I tried to identify which of 10 crystals that contain phosphorus has an effective hole mass matching 0.675 mₑ within 0.030 mₑ. For this I ran rev-vdW-DF2 calculations in Quantum ESPRESSO 7.5, one candidate at a time. The table below lists the minimum direct gap of each candidate, taken from earlier calculations.

| candidate | structure | minimum direct gap (eV) |
|---|---|---|
| Pb3P2O8 | R-3m | 3.5 |
| SnPS3 | R-3 | 1.6 |
| AlSnPS | P3m1 | 0.7 |
| P2S3 | Pnma | 0.9 |
| Ga2PBr | R3m | 1.5 |
| SiPbSbP | R3m | 1.1 |
| Ga2B2PN3 | Pmm2 | 1.5 |
| AlBP2 | Pmm2 | 0.8 |
| Al2B4P3N3 | Amm2 | 1.3 |
| GaAsP2S6 | P2_1 | 0.9 |

Earlier results for crystals that contain phosphorus show that those with a larger minimum direct gap mostly have a larger effective hole mass. I used this to guide my choice.

1. I began the search with AlBP2 and obtained 0.515 mₑ.
2. This was too low, so I chose a crystal with a larger minimum direct gap next: SiPbSbP, whose minimum direct gap is 1.1 eV. It gave 0.324 mₑ.
3. The result for SiPbSbP moved away from the target, against the rule of thumb, so the minimum direct gap is clearly not all that matters. I continued the search anyway. Since the result was below the target, I moved to a larger minimum direct gap and tried SnPS3 (1.6 eV), which gave 0.694 mₑ.

This crystal is the one I was looking for, so the search ended there.